Which biaxial strain in the (001) plane gives CaS (rock salt) a volume per atom of 23.4 Å³ within 0.1 Å³? Calculations with MACE-MPA-0 in MACE answer this. Runs are restricted to 0, +0.8, +1.6 and +2.4 %, with no intermediate settings possible.

We start at +0.8 % and obtain 23.7 Å³.

Because stretching a crystal usually gives it more volume, a value that is too high points to 0 % as the next setting. That run gives 23.4 Å³. This is within the tolerance, so the search ends after two runs.